Target: a volume per atom of 13.45 Å³ for Ir2Si (P6_3/mmc), within 0.04 Å³. The setting varied is pressure, and each run is carried out with r2SCAN in VASP. No intermediate settings are available, as runs are limited to 0, 5, 10 and 20 GPa.

The search begins with a run at 0 GPa. The result is 13.66 Å³. At this point the result is too high. It is known that pressure lowers the volume per atom, so the search moves to 5 GPa, obtaining 13.44 Å³. With this value inside the tolerance, the workflow finishes. Interpolated between runs, the exact value of 13.45 Å³ corresponds to about 4.77 GPa.